So, for CsMgCl3 (R-3m), we're looking for the share of Cl replaced by Br where the Debye temperature comes out at 158.35 K, within 2.00 K. Each run is a SevenNet-0 calculation in SevenNet 0.13.0. Here the choice is fixed in advance: a run is possible at 11.1, 55.6, 77.8 and 100 % and at no other setting.

First we try 11.1 %, which gives 180.04 K. Look at where we started: an end of the range, and the value was already too high. Only one direction is left, so we go to 55.6 %, which gives 158.83 K. That is within the tolerance, so we stop.